This search looks for the biaxial strain in the (0001) plane giving CuAu2 (P-3m1) a Fermi velocity of 11.403 ×10⁵ m/s, with a tolerance of 0.020 ×10⁵ m/s. Each run is a PBE calculation in VASP. The set-up allows -0.75, 0, +0.75 and +1.5 % only, so any answer has to come from one of these.

We begin at 0 %, which gives 11.339 ×10⁵ m/s.

Too low so far. A second run at −0.75 % is needed to see which way to move. Result: 11.451 ×10⁵ m/s.

Search ends without a match. The target of 11.403 ×10⁵ m/s falls between the results for −0.75 % and 0 %, adjacent settings, and both miss by more than the tolerance. Best available: −0.75 %, giving 11.451 ×10⁵ m/s. Linear interpolation puts the target at roughly −0.43 %.